At what biaxial strain in the (001) plane does the band gap of TlClO4 (F-43m) come to 4.36 eV within 0.01 eV? I determined this with LDA calculations in VASP. Before these calculations I relaxed the structures with PBE. The available runs cover -1.5, 0, +1.5 and +3 % and nothing in between.

I start at +1.5 % and get 4.29 eV.
Since the result is too low and one point gives no direction, I add a run at -1.5 %. It gives 4.36 eV.
This lies close enough to the target of 4.36 eV, and I stopped after two runs.